For ZnSiO3 (Imm2), the volume per atom is to reach 8.88 Å³, within 0.01 Å³. The strain along [010] under uniaxial stress needed for this is found with PBE calculations in VASP 6.6.1. The available runs are limited to -3, -2, -1 and 0 %.

Starting at 0 %, the value is 9.06 Å³.

The result so far is too high. Since stretching a crystal usually gives it more volume, the next setting is -1 %. It gives 9.00 Å³.

A linear estimate from the last two runs puts the target near -3.0 %. The closest available setting is -3 %, which gives 8.89 Å³.

That is within the tolerance, so no further run is needed.